Here is how I found the pressure at which Mg2Pb (antifluorite) has a lattice parameter a of 6.5714 Å, to within 0.0100 Å. All runs were done with r2SCAN in GPAW 26.7.0. Runs are possible only at 0, 2, 4 and 6 GPa, so that is the set of settings to choose from.

The first run, at 0 GPa, gave 6.8242 Å. Since the value was too high and pressure usually shortens the lattice parameters, the sensible next step was 2 GPa. It gave 6.7282 Å. A straight line through the last two runs reaches the target at about 5.3 GPa, and the nearest setting available is 6 GPa, which gave 6.5779 Å. Since this lies within the tolerance, the search was complete after three runs.